Screening crystals that contain selenium to match a target minimum direct gap

In this example we had 10 crystals that contain selenium and wanted to find one with a minimum direct gap of 1.010 eV, within 0.080 eV. We calculated the minimum direct gap with PBEsol+D3(BJ) in GPAW, one candidate at a time. As a first step, done beforehand, the crystal structures had been relaxed with PBE+D3(BJ). We already had the mean atomic mass of all candidates, as shown in the table below.

| candidate | mean atomic mass (u) |
|---|---|
| Ga2TeSe (P6_3mc) | 87 |
| In2SeS (Cm) | 85 |
| In2SeS (P3m1) | 85 |
| Sn4SeS7 (P3m1) | 65 |
| Sb2Te2Se (R3m) | 116 |
| Bi2SeS2 (Pm) | 112 |
| SeO2 (Pmc2_1) | 37 |
| SiSe2 (P2_1/c) | 62 |
| SnSeS (P2_1/m) | 77 |
| Sn4Se3S5 (P3m1) | 73 |

Our choice was guided by earlier results for crystals that contain selenium. In those, a higher mean atomic mass had mostly come with a smaller minimum direct gap.

The search started with Sn4Se3S5. The calculation gave 0.872 eV. Too low. We moved to a crystal with a lower mean atomic mass and chose Sn4SeS7, at 65 u. Its result was 1.038 eV. Since this matched the target of 1.010 eV closely enough, we had found the crystal we wanted.